This search looks for the pressure at which ScZn2Se3F (P-6m2) has a density of 6.108 g/cm³, within 0.020 g/cm³. Each run uses PET-OMAD-S in UPET. Runs are available only at 0, 2, 4 and 8 GPa.

Run one is at 8 GPa and gives 6.434 g/cm³.

The last result was too high. The next setting was chosen on the side indicated by a known effect. That effect is that pressure raises the density. With 4 GPa, the value is 6.212 g/cm³.

A linear estimate from the last two runs puts the target near 2.1 GPa. The closest setting is 2 GPa, which gives 6.098 g/cm³.

This value lies close enough to the target of 6.108 g/cm³. The search is complete.